We look for a crystal with a formation energy of −0.64 eV/atom, allowing 0.10 eV/atom. There are 11 candidates, all crystals that contain tantalum. The calculations use PBE in Quantum ESPRESSO, one candidate at a time.

The candidates and their known mean atomic mass are listed here.

```
candidate             mean atomic mass (u)
TaAl2 (fluorite)                        78
TaWSi2Ge2 (C2/m)                        94
Ta5C6 (P6_3/mcm)                        89
SrLi2TaNbO7 (P4/mmm)                    41
TaNbC2 (P4/mmm)                         74
TaWN2 (Pmc2_1)                          98
TaW (R-3m)                             182
Ta3Ga (Cmmm)                           153
Ta3Al4C6 (R-3m)                         56
Zr3Ta2C5 (R-3m)                         70
TaCuO3 (R-3c)                           58
```

Earlier results for crystals that contain tantalum show that a higher mean atomic mass mostly goes with a higher formation energy. We use this to choose.

The calculation for TaWSi2Ge2 comes first. It gives a formation energy of −0.18 eV/atom. The result is above the target. We pick a crystal with a lower mean atomic mass. This is TaNbC2, at 74 u. It gives −0.64 eV/atom. This crystal matches the target. The search ends.